The question addressed here is what share of In replaced by Al gives In8Sb7As (Fmm2) a mean nearest-neighbour distance of 2.682 Å, within 0.008 Å. It is answered by a sequence of PET-OMAD-S calculations in UPET. Calculations are available only at the following settings: 0, 25, 50, 87.5 and 100 %.

At 50 %, the initial calculation yields 2.656 Å.

The value is too low, and one run alone does not indicate how the setting should change. A second calculation at 87.5 % yields 2.612 Å.

Linear estimation from the two latest results suggests a setting of about 28 %. The nearest one available, 25 %, returns 2.681 Å.

This is close enough to the target of 2.682 Å to satisfy the tolerance. The search therefore ends, having required three runs.